### Finding the pressure that gives TiH2 (I4/mmm) the wanted lattice parameter a

Here we search for the pressure at which the lattice parameter a of TiH2 (I4/mmm) equals 3.1635 Å to within 0.0020 Å, using PBEsol in the unnamed plane-wave code. The workflow supports runs at 0, 2.5, 5 and 7.5 GPa and at no other settings.

To begin with, we calculate at 0 GPa and get 3.1763 Å.

The value so far is too high. Since pressure usually shortens the lattice parameters, the next setting to try is 5 GPa, which gave 3.1527 Å.

A linear estimate based on the last two runs gives about 2.7 GPa. The closest available choice is 2.5 GPa, which yields 3.1640 Å.

That falls within the tolerance, which finishes the search after three runs.